Screening crystals of space group Pm that contain nitrogen for a chosen band gap

Which of 16 crystals of space group Pm that contain nitrogen has a band gap of 1.522 eV, within 0.100 eV? To answer this, we calculate the band gap of one candidate after another with LDA in SIESTA 5.4.2. The table below lists the mean nearest-neighbour distance of the candidates, as obtained in earlier calculations.

| candidate | mean nearest-neighbour distance (Å) |
|---|---|
| Si3Ge2SnN8 | 1.7769 |
| Si3GeSn2N8 | 1.7890 |
| ZrSi2GeSn2N8 | 1.8417 |
| ZnAl2SnN4 | 1.9108 |
| Sc4AlInN6 | 2.1707 |
| AlGa2BN4 | 1.7367 |
| Al2Ga3In3N8 | 1.9412 |
| GaInAsN | 2.1527 |
| Al3GaIn4N8 | 1.9595 |
| Al3Ga2InN6 | 1.9025 |
| In4SbAs2N | 2.4198 |
| BaSr3Br2N2 | 2.7398 |
| AlGa3In4N8 | 1.9799 |
| Ba3SrBr2N2 | 2.8251 |
| HfTiMo2N2 | 2.0907 |
| Sc2ZnSnN4 | 2.0408 |

Among crystals of space group Pm that contain nitrogen, a larger mean nearest-neighbour distance has mostly gone together with a smaller band gap in earlier results. We use this tendency to choose among the candidates. Starting with GaInAsN, we obtain 0.000 eV. Too low a value calls for a smaller mean nearest-neighbour distance. The next candidate is Si3Ge2SnN8, at 1.7769 Å, and it yields 2.579 eV. From a linear estimate based on the last two results, the target should lie at a mean nearest-neighbour distance of about 1.9309 Å. The nearest candidate left is Al2Ga3In3N8 (1.9412 Å), which gives 1.254 eV. A straight line through the last two results puts the target at a mean nearest-neighbour distance of about 1.9080 Å. Of the remaining candidates, ZnAl2SnN4 comes nearest (1.9108 Å), and it gives 1.027 eV. The result for ZnAl2SnN4 has moved away from the target, contrary to the rule of thumb. Evidently the mean nearest-neighbour distance is not all that determines the outcome. The search continues. As the result is too low, we proceed to Si3GeSn2N8, whose mean nearest-neighbour distance of 1.7890 Å is smaller. The calculation gives 2.093 eV. The last two results suggest, on a straight line, a mean nearest-neighbour distance of about 1.8542 Å. We therefore calculate ZrSi2GeSn2N8, whose mean nearest-neighbour distance of 1.8417 Å is the closest remaining, and obtain 1.515 eV. This meets the requirement, and the search is complete after six runs.